Which of 12 crystals of space group P2/m has a density of states near the Fermi level of 0.99 states/eV per atom, within 0.04 states/eV per atom? The density of states near the Fermi level is calculated with PBE in CP2K, one candidate at a time. Relaxation of the structures had been done with PBEsol in advance.

For every candidate the mean atomic mass is known beforehand. It is given below.

<table>
<tr><th>candidate</th><th>mean atomic mass (u)</th></tr>
<tr><td>MnFeB8</td><td>19.73</td></tr>
<tr><td>CrRuB8</td><td>23.95</td></tr>
<tr><td>WMo3N4</td><td>65.96</td></tr>
<tr><td>ZrNbMo2</td><td>94.01</td></tr>
<tr><td>LaVMo2</td><td>95.44</td></tr>
<tr><td>CrFeB8</td><td>19.43</td></tr>
<tr><td>TaNbC</td><td>95.29</td></tr>
<tr><td>NiCuSe2S2</td><td>57.38</td></tr>
<tr><td>HfVMo2</td><td>105.33</td></tr>
<tr><td>ScNbMo2</td><td>82.44</td></tr>
<tr><td>TiCrAgS4</td><td>48.00</td></tr>
<tr><td>TiNbCu2</td><td>66.97</td></tr>
</table>

In earlier results for crystals of space group P2/m, the density of states near the Fermi level is mostly higher where the mean atomic mass is higher. This was taken as a guide for the search among crystals of space group P2/m. TiCrAgS4 is calculated first: 0.13 states/eV per atom. To raise the value, HfVMo2 is calculated (mean atomic mass 105.33 u, higher): 1.10 states/eV per atom. From a straight line through the latest two points, a mean atomic mass of about 98.83 u is expected. LaVMo2 (95.44 u) is calculated next: 1.06 states/eV per atom. The target corresponds, by a straight line through the two latest results, to a mean atomic mass of about 78.13 u. ScNbMo2 is closest at 82.44 u. It gives 0.99 states/eV per atom. This result meets the target of 0.99 states/eV per atom, so the crystal sought has been found, after four runs.